### Finding the biaxial strain in the (100) plane that gives Cu2CN2 (I4/mmm) a chosen mean nearest-neighbour distance

What biaxial strain in the (100) plane gives Cu2CN2 (I4/mmm) a mean nearest-neighbour distance of 1.583 Å, within 0.001 Å? vdW-DF-cx calculations in SIESTA provide the answer. The choice is limited to -2.25, -1.5, -0.75 and 0 %, since runs are possible only there.

The first run, at -1.5 %, gives 1.587 Å. -2.25 % comes next and gives 1.583 Å. It was chosen because the value so far is too high and stretching a crystal usually moves its atoms apart. The search therefore ends, since the result is within the tolerance.